### How a crystal with a target band gap is picked out from crystals of space group R-3c

Here it is shown how one of 9 crystals of space group R-3c can be found with a band gap within 0.200 eV of 1.769 eV. Each calculation is made with AM05 in VASP and covers a single candidate. For the relaxation of the crystal structures, which was done before these calculations, PBEsol had been used. Each candidate has a known mean atomic mass, and these values are listed in the following table.

\begin{tabular}{lr}
\hline
candidate & mean atomic mass (u) \\
\hline
Li2Br3 & 51 \\
GaCl3 & 44 \\
Mn2Te3 & 99 \\
In2S3 & 65 \\
GaBO3 & 26 \\
AlBO3 & 17 \\
GaBr3 & 77 \\
Ga2Se3 & 75 \\
GaF3 & 32 \\
\hline
\end{tabular}

For crystals of space group R-3c, the mean atomic mass and the band gap have mostly moved in opposite directions in earlier results: a higher mean atomic mass went with a smaller band gap. The next candidate is chosen on this basis.

1. A value of 5.063 eV is obtained for GaF3, the first candidate.
2. This result is too high, so a crystal with a higher mean atomic mass is chosen next: In2S3, whose mean atomic mass is 65 u. It gives 0.524 eV.
3. The next candidate is chosen with a straight line through the last two results, which meets the target at a mean atomic mass of about 56 u. This is closest to Li2Br3 (51 u), which gives 0.000 eV.
4. The rule of thumb does not hold for Li2Br3: its result has moved away from the target. Other factors besides mean atomic mass must play a part, and the search is continued. A lower mean atomic mass should bring the value up, so GaCl3 is chosen, with 44 u. Its result is 1.829 eV.

This result lies within the tolerance, and the search among the crystals is stopped here after four runs.